To find the biaxial strain in the (001) plane at which LaMg7 (P4/mmm) has a strain normal to the plane of 4.00 % (within 0.40 %), I ran a series of SevenNet-l3i5 calculations with SevenNet. We can run the calculation at -2, -1, +1 and +2 % and at no other setting.

A first calculation at +2 % comes out at -3.70 %. Because a crystal that is stretched in a plane usually gets thinner across it, a result that is too low points toward +1 %. Running that setting gives -1.86 %.

A linear estimate from the last two results points to roughly -2.2 %. Running at -2 %, the nearest setting to that, gives 3.72 %. The result is within the tolerance, which ends the search after three runs.

Putting the runs together in the order they were made gives the following table.

```
strain (%),normal strain (%)
2,-3.70
1,-1.86
-2,3.72
```